**Screening crystals of space group Cmmm for a target maximum zone-centre phonon frequency without LO shift**

To find a crystal among 12 crystals of space group Cmmm whose maximum zone-centre phonon frequency without LO shift equals 1181 cm⁻¹ within 20 cm⁻¹, we calculated the maximum zone-centre phonon frequency without LO shift candidate by candidate using MACE-MPA-0 in MACE 0.3.16.

Values of the volume per atom for all candidates are available from earlier calculations and are listed below.

```
candidate   volume per atom (Å³)
TaSi                      15.504
Ta5MoC6                   11.092
Al4CoPtRu2                13.354
MgSb2O6                   11.785
HfWSi4                    14.539
HfSnO4                    12.694
ZrTiSi2                   16.377
PbC3O8                    10.428
GePbS2O2                  17.513
Zr2NbSiO8                 11.585
SiGeSn2O8                 10.648
CoRu7                     14.150
```

Since earlier results for crystals of space group Cmmm show that a lower maximum zone-centre phonon frequency without LO shift is mostly found where the volume per atom is larger, the search was directed accordingly.

1. We began with MgSb2O6, for which the calculation yields 757 cm⁻¹.
2. This is below the target, so we turned to a crystal with a smaller volume per atom, namely PbC3O8 (10.428 Å³), which gives 1168 cm⁻¹.

With agreement within the tolerance, this crystal is the one sought, found after two runs.